For LaYAl2O6 (R32), we searched for the biaxial strain in the (10-10) plane that brings the density to 6.084 g/cm³, allowing a deviation of 0.010 g/cm³, using PBEsol as implemented in VASP. Runs are available at -3, -2, -1 and 0 % and at no other settings.

The first run, at 0 %, gives 5.998 g/cm³.

The value so far is too low. Since stretching a crystal usually lowers its density, the next run moved to -1 %, which gave 6.085 g/cm³.

This meets the target of 6.084 g/cm³ within the tolerance, which concludes the search.